The question is which of 10 tellurium-doped crystals has a change in volume per atom of 1.526 %, within 0.200 %. I calculated the change in volume per atom for one candidate at a time, with rev-vdW-DF2 in VASP 6.6.1.

I looked up the distance to the site's neighbours for each candidate in earlier calculations. The table below lists them.

```
candidate	crystal structure	defect	mean distance to neighbours (Å)
HgS	P3_221	Te-doped, cell of 24 atoms	2.68
W3MoSe4S4	Pmm2	Te-doped, cell of 24 atoms	2.71
SbI3	R-3	Te-doped, cell of 32 atoms	2.97
Hf2Se3S	Pm	Te-doped, cell of 24 atoms	2.88
As5P	Aem2	Te-doped, cell of 36 atoms	2.74
NbW3Se6S2	P3m1	Te-doped, cell of 36 atoms	2.72
Mo2SeS3	P2_1/m	Te-doped, cell of 24 atoms	2.71
HfS2	CdI2 type	Te-doped, cell of 27 atoms	2.86
PbSe	Cmcm	Te-doped, cell of 24 atoms	3.18
BiSeI	Pnma	Te-doped, cell of 24 atoms	3.15
```

The choice was guided by earlier results for tellurium-doped crystals. In those, a larger distance to the site's neighbours mostly came with a smaller change in volume per atom. I started with Te-doped SbI3, which gives −1.014 %. Too low, so I picked Te-doped HgS, whose distance to the site's neighbours is smaller at 2.68 Å. Its result is 3.044 %. A straight line through the last two points suggests a distance to the site's neighbours of about 2.79 Å. So I took Te-doped As5P, at 2.74 Å, the closest remaining match. That gives 0.739 %. The linear estimate from the last two results points to a distance to the site's neighbours near 2.72 Å. The closest remaining candidate is Te-doped NbW3Se6S2, with 2.72 Å. Its result is 1.113 %. This falls short. Te-doped W3MoSe4S4 has a smaller distance to the site's neighbours, 2.71 Å, so I tried it next. It gives 1.670 %. This is the one. The search among the crystals stops here.